It was to be found at which biaxial strain in the (0001) plane the density of Pt3Se4S2 (R3) comes to 9.44 g/cm³, within 0.01 g/cm³. For this, calculations were run with PBE+D3(BJ) in VASP. Only -2, -1, 0, +1 and +2 % are available as settings for these runs.

A first run was made at 0 % and gave 9.40 g/cm³.

It is known that stretching a crystal usually lowers its density. With the current value too low, the search was therefore moved to −1 %, where 9.44 g/cm³ was found.

With this result the target of 9.44 g/cm³ is reached within the tolerance, and the search was ended after two runs.